Using Elk 10.4.9 with PBEsol, a series of runs for TaN (rock salt) was made to locate the pressure that gives a Fermi velocity of 10.04 ×10⁵ m/s to within 0.01 ×10⁵ m/s. All crystal structures were relaxed beforehand with r2SCAN. Only the settings 0, 2.5, 5 and 7.5 GPa were accessible in the calculations.

A value of 9.83 ×10⁵ m/s is obtained in the first run, at 0 GPa. Here the opening run sat at a limit of the range and came out too low. The search therefore turns to the remaining side, where 2.5 GPa gives 9.90 ×10⁵ m/s. A linear estimate from the last two points puts the target near 7.5 GPa, so the next run is at 7.5 GPa, the closest available setting. It yields 10.04 ×10⁵ m/s. With this value inside the tolerance, the search is complete.

Below, the complete set of runs described in this section is given in the sequence in which they were made.

```
pressure (GPa)	mean Fermi velocity (×10⁵ m/s)
0	9.83
2.5	9.90
7.5	10.04
```